At which share of Si replaced by Pb would the formation energy of Si3Ge4Sn (I-42m) come to 0.0366 eV/atom, within 0.0070 eV/atom? This was determined by r2SCAN calculations in the unnamed code. Runs were possible only at the following settings: 0, 33.3, 66.7 and 100 %.

At 66.7 %, the first run gave 0.1479 eV/atom. As the value exceeded the target and one run could not show the direction, a second run was made at 33.3 %. It returned 0.0961 eV/atom. The direction was right but the distance too short, so 0 % was tried next and gave 0.0411 eV/atom. The result lay close enough to the target of 0.0366 eV/atom, so the search stopped here.